Among 10 crystals of space group F-43m, we look for one with an elastic constant C44 of 120.2 GPa, to within 4.0 GPa. Candidates are calculated one after another with PBE in the unnamed plane-wave code.

The following table lists the volume per atom of each candidate, known from earlier calculations.

```
candidate   volume per atom (Å³)
MgZrTlAg                    21.2
Li2CdPt                     16.2
CsLiWO4                     22.3
MnAlNiSi                    11.4
MnAlCoSi                    11.2
AlNiCu2                     12.1
BaSrHfTiO6                  13.5
Na2CdGe                     22.2
Na2CdPb                     26.4
NiCu2Sn                     14.0
```

For crystals of space group F-43m, earlier results indicate that the elastic constant C44 is mostly lower where the volume per atom is larger. The choice of candidates follows this trend.

We start with Na2CdPb. The result is 17.5 GPa. To raise the result, BaSrHfTiO6 is taken next, with a smaller volume per atom of 13.5 Å³. It gives 92.7 GPa. The last result is too low, so the next candidate has a smaller volume per atom: MnAlCoSi, with 11.2 Å³. It gives 121.5 GPa. The result is within the tolerance, so this is the crystal that was looked for.